Search for the strain along [1-100] under uniaxial stress that brings the uniaxial stress of Li2MnN2 (P-3m1) to 4.1 GPa, within 0.5 GPa. The values are calculated with PBEsol in the unnamed plane-wave code. Only the following settings are available: -1.5, -0.75, +0.75 and +1.5 %.

First run: +0.75 %, giving 2.2 GPa. Because more stretching needs more tensile stress and the current value is too low, the next setting to try is +1.5 %. This yields 4.4 GPa.

That meets the tolerance, and the search stops after two runs. By interpolation, the value would be exactly 4.1 GPa at about +1.398 %.